# Screening crystals of four elements for a given band gap

This section searches 13 crystals of four elements for a band gap of 6.5 eV, with a tolerance of 0.2 eV. The band gap of each candidate is computed in turn with GPAW at the WC level. Structural relaxation had been carried out beforehand with PBEsol.

For all candidates the mean atomic mass is known in advance. The values are:

| candidate | structure | mean atomic mass (u) |
|---|---|---|
| VMnBiAs | P3m1 | 97.4 |
| Ba2TaGaO6 | Fm-3m | 62.1 |
| Al4CoRh2Ru | P4mm | 59.2 |
| Ga3SbPN | P3m1 | 62.7 |
| Li2TaNbO6 | C2 | 38.4 |
| Mn3In2Re3C2 | P4mm | 97.7 |
| GaInHgSe4 | Aem2 | 100.1 |
| FeRuBi2O6 | R3 | 67.1 |
| Zn3CdSeS3 | Pm | 60.5 |
| BaSrCa2F8 | P2/m | 38.1 |
| Sr2RuSnO6 | C2/m | 49.1 |
| ScFeSb2O6 | R3m | 44.0 |
| SiGeSn2O6 | R3 | 43.4 |

Earlier results for crystals of four elements show that those with a higher mean atomic mass mostly have a smaller band gap. This was used to guide the choice.

For the first candidate, Zn3CdSeS3, the result is 1.5 eV. The value is below the target, and BaSrCa2F8, with a lower mean atomic mass of 38.1 u, is tried next. It gives 6.6 eV. With this result the search is complete: this crystal is the one required.